You want to know what biaxial strain in the (001) plane brings the mean nearest-neighbour distance of NiAuSn8 (C222) to 2.7333 Å, give or take 0.0010 Å. I find out with PBEsol in VASP. The available runs cover 0, +1, +2 and +3 %, with nothing in between.

My first run is at 0 %. It gives 2.7131 Å. So far the value comes out too low. I choose +2 % next because stretching a crystal usually moves its atoms apart, and it gives 2.7273 Å.

Going by a straight line through the last two points, the target lies at about +2.8 %. So I take +3 %, the nearest setting, which gives 2.7338 Å. This lies within the tolerance, so I stop the search.